### Reaching a chosen minimum direct gap in Cd2HgTe2S (Imm2) by adjusting strain along [001] under uniaxial stress

At which strain along [001] under uniaxial stress does the minimum direct gap of Cd2HgTe2S (Imm2) reach 0.557 eV, within 0.005 eV? To answer this, calculations with r2SCAN in GPAW are run at several settings. A run is possible at each of -1.6, -0.8, 0, +0.8 and +1.6 %, and these are the only settings we can use.

The first run, at 0 %, gives 0.511 eV.

The value so far lies below the target. Since one run cannot show the direction to go, we try -0.8 % next and obtain 0.534 eV.

A linear estimate from the last two runs places the target at roughly -1.60 %, so the next run is at the nearest available setting, -1.6 %. It gives 0.556 eV.

This lies within the tolerance of the target, so the search ends here.